**A target Young's modulus among crystals that contain aluminium**

Here 11 crystals that contain aluminium are searched for a Young's modulus of 204 GPa, within 8 GPa, with one candidate at a time calculated by PET-MAD-S 1.6 in UPET. Listed below is the formation energy of each candidate, taken from earlier calculations.

```
candidate       structure  formation energy (eV/atom)
Al4AsP3               R3m                      -0.701
Al12Sb3As8P            Cm                      -0.509
AlGa2PN2             P3m1                      -0.647
Al4In4SbAs3P4         R3m                      -0.457
ZrAl4Cu              Cmme                      -0.057
AlWMo2               Imm2                      -0.091
Al2Ga2InAs5          Imm2                      -0.488
ScAl2InN4            R-3m                      -1.188
AlGa5As3P2N            Pm                      -0.387
Al7Ga2InSb6As4         Pm                      -0.347
Al5As4P             I-4m2                      -0.635
```

Among crystals that contain aluminium, a higher formation energy has mostly gone with a lower Young's modulus in earlier results, and this guides the search.

The search starts with ScAl2InN4 (R-3m), which gives 372 GPa. With the result above the target, Al12Sb3As8P is chosen for its higher formation energy of -0.509 eV/atom. It gives 93 GPa. Linear estimation from the last two results suggests a formation energy of about -0.779 eV/atom. Nearest among those left is Al4AsP3, with -0.701 eV/atom, which gives 114 GPa. No crystal was found. According to the guiding rule and the values computed so far, the wanted structure should have a formation energy between -1.188 eV/atom and -0.701 eV/atom, but no untried candidate has a value in that range. The closest result was the 114 GPa obtained for Al4AsP3.